The question was which of these 10 crystals of space group Pnnm has a longitudinal speed of sound of 4.73 km/s, give or take 0.10 km/s. I ran the candidates one by one with PBE in CP2K.

Earlier calculations give the mean nearest-neighbour distance for each candidate:

| candidate | mean nearest-neighbour distance (Å) |
|---|---|
| FeSe2 | 2.38 |
| OsSe2 | 2.48 |
| RuSe2 | 2.48 |
| RuSb2 | 2.67 |
| RuP2 | 2.29 |
| RuAs2 | 2.47 |
| FeP2 | 2.25 |
| OsP2 | 2.29 |
| OsAs2 | 2.47 |
| PtAs2 | 2.49 |

For crystals of space group Pnnm, earlier results show a clear trend. A larger mean nearest-neighbour distance usually means a lower longitudinal speed of sound. So I picked candidates with that in mind. FeSe2 came first, with a result of 5.82 km/s. The result was above the target. So I went to a larger mean nearest-neighbour distance and chose PtAs2 (2.49 Å). That gave 4.72 km/s. That matches 4.73 km/s within the tolerance. This is the one. It took two runs.